Which of these 11 crystals that contain tin comes to a band gap of 0.804 eV, within 0.080 eV? Each is calculated in turn with LDA using GPAW 26.7.0. All structures were taken after a relaxation with HSE06.

The mean atomic mass of each candidate is already known and listed below.

| candidate | mean atomic mass (u) |
|---|---|
| SnSiO4 (I-4) | 35.13 |
| ScTaSn2O6 (Fm-3m) | 55.93 |
| SnPbTe2 (R3m) | 145.28 |
| ZnBeGeSnP4 (Ama2) | 48.70 |
| CdAg2SnTe3S (P1) | 107.71 |
| ZnSnPbSe3 (P3m1) | 104.70 |
| BeAg2SnS4 (I-4) | 58.96 |
| ZnCuAgSnSe4 (C2) | 83.92 |
| MgSnO3 (Cmcm) | 38.20 |
| MgSnAsP (I2_12_12_1) | 62.23 |
| Sn2Te5 (C2/m) | 125.06 |

Within crystals that contain tin, earlier results link a higher mean atomic mass to a smaller band gap in most cases. This points the search to the next candidate. The calculation for ZnCuAgSnSe4, the first candidate, gives 0.000 eV. This is too low, so a crystal with a lower mean atomic mass is next: ScTaSn2O6, with 55.93 u. It gives 1.814 eV. Based on a straight line through the last two values, the target lies at a mean atomic mass of approximately 71.51 u. The closest candidate not yet calculated is MgSnAsP, at 62.23 u, and its result is 0.759 eV. This result lies within the tolerance, which identifies the crystal being searched for.